Tuning the mean nearest-neighbour distance of CrTe (NiAs type) by shear strain between [1-100] and [0001]

This search varies the shear strain between [1-100] and [0001] for CrTe (NiAs type). The target is a mean nearest-neighbour distance of 2.8162 Å, give or take 0.0030 Å. The calculations use PET-OMat-S in UPET. We can run at 0, +1.8, +3.6 and +5.4 %. No other settings are possible.

We start at 0 %. The result is 2.8576 Å. The first run at an extreme setting gave a value that was too high. This leaves settings on one side only. We therefore try +1.8 %. The result is 2.8371 Å. A linear estimate from the last two runs points to about +3.6 %. We run at +3.6 %, the closest setting available. The result is 2.8175 Å. This result meets the target. The search stops after three runs.